## Controlling the strain normal to the plane of RuAs4 (P2_1/c) with the biaxial strain in the (100) plane

Using UPET with PET-MAD-S 1.6, we search for the biaxial strain in the (100) plane at which the strain normal to the plane of RuAs4 (P2_1/c) equals -0.87 % to within 0.20 %. For this question, results are available only for -2, -1, +1 and +2 %.

At -2 %, the first calculation yields 1.65 %.

We know that a crystal that is stretched in a plane usually gets thinner across it. With the current value too high, this points to +1 % as the next setting, and the run there gives -0.82 %. This is within the tolerance, so the search ends here.